Task: find the biaxial strain in the (0001) plane that brings the density of SiGeO4 (P6_3) to 2.703 g/cm³. The result may deviate by 0.009 g/cm³. We compute with PBE in VASP 6.6.1. Only the following settings can be computed: -3, -2, -1 and 0 %.

We start at 0 %. The result is 2.677 g/cm³.

The value so far is too low. We know that stretching a crystal usually lowers its density. The next setting is therefore -2 %. It gives 2.770 g/cm³.

From the last two runs, a straight line gives about -0.6 %. We take -1 %, the nearest setting. It returns 2.723 g/cm³.

The settings -1 % and 0 % are neighbours. The target 2.703 g/cm³ lies between their results. Neither result is within the tolerance. The closest is -1 %, with 2.723 g/cm³. A straight line between the two results reaches the target at about -0.6 %.